**Band gap among crystals of space group P2_1/c**

Which of 11 crystals of space group P2_1/c has a band gap of 1.0 eV, within 0.2 eV? Candidates are calculated one after another with r2SCAN in the unnamed code. Known values of the volume per atom from earlier calculations are collected for all candidates here.

```
candidate  volume per atom (Å³)
MoO3                     13.403
SnO2                     13.884
ZrSe2                    23.832
La2YScO6                 14.293
TaIrO4                   10.260
IrAs2                    17.640
Na2Be2O3                  8.911
Ag2Te                    23.058
MgSc2GeO6                 9.970
ZrSnO4                   12.503
Ca2GeO4                  14.248
```

Earlier results for crystals of space group P2_1/c show that those with a larger volume per atom mostly have a smaller band gap. This guides the choice among the candidates.

1. A first calculation, for Ag2Te, yields 0.0 eV.
2. Since the result falls short of the target, IrAs2 follows, its volume per atom being smaller at 17.640 Å³. The result is 0.9 eV.

With this result, the crystal sought has been found, and the search stops after two runs.